## On the biaxial strain in the (010) plane needed for a given strain normal to the plane in Al2GaN3 (Cm)

For Al2GaN3 (Cm), the aim is a strain normal to the plane of -0.91 %, within 0.10 %, and the biaxial strain in the (010) plane needed for it is sought through calculations with PBEsol in VASP. Runs could be performed at -1.5, -0.75, +0.75 and +1.5 % and at no other settings.

To begin with, a run at -1.5 % gives 1.04 %. Here the value was too high, and a crystal that is stretched in a plane usually gets thinner across it. The next setting chosen on that basis was -0.75 %, giving 0.50 %. On a straight line through the two latest results, the target falls at about +1.21 %, and the run at +1.5 %, the nearest available setting, gives -0.87 %. Since this is within the tolerance of the target value, the search was complete after three runs.